Target minimum direct gap: 1.39 eV, within 0.10 eV. Candidates: 15 crystals that contain aluminium. Calculated one by one, r2SCAN, VASP 6.6.1. Geometry came from an earlier relaxation with PBE+D3(BJ), not with the method used here.

Mean atomic mass is already known for every candidate. Listed below.

```
candidate          structure  mean atomic mass (u)
AlCl3                   C2/m                  33.3
AlInO3                   R3m                  38.0
AlB5N6                 P-62m                  13.8
LaAlO3                   R3m                  42.8
Ga3AlN4                 Pmm2                  36.5
Al2AsPO8                P222                  24.0
MgAl2SiO6              P-3m1                  20.2
AlB3As4                 Imm2                  44.9
AlGa2InTe4              P3m1                  99.0
AlBiO3      cubic perovskite                  56.8
YAl2N3                 P-3m1                  30.8
Al2AsNO8                P222                  22.6
AlGa2InS4               P3m1                  51.2
AlBN2                  P-6m2                  16.5
AlGa2InSe4              P3m1                  74.6
```

Among crystals that contain aluminium, earlier results link a higher mean atomic mass to a smaller minimum direct gap in most cases. The choice follows this.

Began with AlBN2, which gives 2.90 eV.

The value is too high. With a higher mean atomic mass of 42.8 u, LaAlO3 is next and gives 1.90 eV.

From the last two results, a straight line points to a mean atomic mass of about 56.2 u. Ran AlBiO3 (56.8 u): 2.42 eV.

Result for AlBiO3 went the wrong way. Mean atomic mass alone does not decide it. Continuing. Over target, so higher mean atomic mass next. Candidate AlGa2InSe4, mean atomic mass 74.6 u. Result: 1.34 eV.

This crystal is the one we wanted. Search done after four runs.